Matching a target transverse speed of sound among crystals of space group Pmm2

The transverse speed of sound of 14 crystals of space group Pmm2 is not yet known. One with 2.65 km/s, within 0.03 km/s, is wanted. They are calculated one at a time with EAM in LAMMPS 22 Jul 2025. The mean atomic mass of each candidate is already known:

```
candidate    mean atomic mass (u)
Fe8Co4Ni3Pd                    60
CoNiPd2                        83
FeCoNiPt                       92
Co6NiPd                        65
Co2Ni3Pd2Pt                    88
Co6NiPt                        76
CoNiCuPd                       72
Fe3Co4Ni5                      58
NiCu2Pt                        95
NiCu7Ag2Pt2                    92
CoCu5AgPt                      85
Co5Cu3                         61
Fe2CoPt                        91
Fe2Ni5Pt                       75
```

The candidates are crystals of space group Pmm2. In earlier results for such crystals, a higher mean atomic mass mostly went with a lower transverse speed of sound. This rule guides the search.

1. The search starts with Co6NiPd, whose transverse speed of sound is 2.55 km/s.
2. The value is too low. So the next pick is Co5Cu3, whose mean atomic mass is lower, at 61 u. It gives 2.66 km/s.

This crystal meets the target of 2.65 km/s. The search stops here.